Determination of the strain along [100] under uniaxial stress at which B2SbAs (Cm) reaches a target mean nearest-neighbour distance

Target: mean nearest-neighbour distance of B2SbAs (Cm) equal to 2.140 Å, tolerance 0.001 Å. Variable: strain along [100] under uniaxial stress. Method: r2SCAN-L. Program: VASP 6.6.1. Runs are available only at the following settings: 0, +1, +2 and +3 %.

First run: setting +1 %, result 2.133 Å.

Because stretching a crystal usually moves its atoms apart, and the value obtained so far is too low, the search moves to +3 %. This run gives 2.140 Å.

The result agrees with the target of 2.140 Å within the tolerance. The search is complete after two runs.